Our aim was to find a candidate among 9 crystals that contain zirconium with a Debye temperature within 20 K of 677 K. The calculations were done one crystal at a time in the unnamed plane-wave code with r2SCAN. We start from the mean nearest-neighbour distances of the candidates, which were calculated before:

\begin{tabular}{lr}
\hline
candidate & mean nearest-neighbour distance (Å) \\
\hline
ZrNb3N4 (P-6m2) & 2.213 \\
Zr3Te2Se (Cmcm) & 2.829 \\
Zr2TiTaN4 (P4/mmm) & 2.230 \\
Sr3Zr2RuO9 (P-3m1) & 2.179 \\
ZrTiAl4O10 (Amm2) & 1.865 \\
ZrHfSiGe (P4/mmm) & 2.703 \\
ZrMoSi2 (R-3m) & 2.551 \\
ZrHfSe4 (I-4m2) & 2.650 \\
ZrNbN (P3m1) & 2.224 \\
\hline
\end{tabular}

Previous results for crystals that contain zirconium suggest that the mean nearest-neighbour distance and the Debye temperature tend to move in opposite directions: a larger mean nearest-neighbour distance mostly means a lower Debye temperature. We let this guide our choice.

The first candidate is ZrMoSi2, and its Debye temperature comes out as 391 K. The value is below the target, so we picked Sr3Zr2RuO9, which has a smaller mean nearest-neighbour distance (2.179 Å). Its result is 520 K. The result is too low. ZrTiAl4O10, with a mean nearest-neighbour distance of 1.865 Å, is a candidate with a smaller mean nearest-neighbour distance, and it gives 714 K. So the search stops here. To reach the target of 677 K, the mean nearest-neighbour distance would need to lie between 1.865 Å and 2.179 Å, judging from our results and the rule behind the search. None of the untried candidates has a mean nearest-neighbour distance in that window. The nearest result came from ZrTiAl4O10, at 714 K.